Among 10 sheets that contain selenium, find one with an interlayer binding energy of 0.299 J/m² to within 0.005 J/m². Each candidate needs its own r2SCAN+D3(BJ) calculation in GPAW. Below is the layer spacing for each candidate. These values come from earlier calculations.

```
candidate                        form  layer spacing (Å)
GeSeS         turned 180°, Se over Se               6.00
GaInSe2          parallel, Se over Se               8.96
TiSe2            parallel, Se over Ti               6.26
In2SeS         turned 180°, S over In               8.34
GaSe          turned 180°, Se over Ga               8.07
SnSe2         turned 180°, Se over Se               7.03
SnSeS              parallel, S over S               6.11
GeSe2            parallel, Se over Se               6.75
Bi2Te2Se         parallel, Te over Se              11.23
Al2SeS     parallel, Se over a hollow               8.09
```

Earlier results for sheets that contain selenium show a pattern. Those with a larger layer spacing mostly have a lower interlayer binding energy. This guides our choice.

GeSe2 comes first. Its interlayer binding energy is 0.193 J/m². This is below the target. Next comes GeSeS, whose layer spacing is smaller: 6.00 Å. It gives 0.296 J/m². This is the crystal we were looking for.